Searching crystals that contain arsenic for a target effective electron mass

Which of 13 crystals that contain arsenic has an effective electron mass of 0.352 mₑ, within 0.010 mₑ? We answer this by calculating one candidate at a time with PBEsol in VASP.

The following table gives, for each candidate, the band gap as found in earlier calculations.

```
candidate            band gap (eV)
Al2Ga2SbAs2P (Aem2)          0.628
Al4GaSb2AsP2 (C2)            0.692
MgSnAs2 (I-42d)              0.472
Al3GaInAs5 (Cm)              0.896
ScAlGaInAs4 (Pm)             0.583
Li2MgPbAsPO8 (P3)            4.243
Al2Ga2SbAs3 (C2)             0.739
Al3In2AsP4 (R3m)             1.272
Au6AsPS6 (R3)                1.375
Al3Sb2As (I-4m2)             0.874
Al2Ga4As5P (P3m1)            0.745
Ga4InAs3P2 (R3m)             0.538
Mg4ZnCdAs4 (Pm)              0.485
```

Earlier results for crystals that contain arsenic show that those with a larger band gap mostly have a larger effective electron mass. This guides the choice of the next candidate.

For Al2Ga4As5P, the first candidate, the effective electron mass is 0.122 mₑ. Since we are below the target, we move to a larger band gap. Au6AsPS6, at 1.375 eV, gives 0.346 mₑ. That meets the target of 0.352 mₑ, so the search stops with this crystal.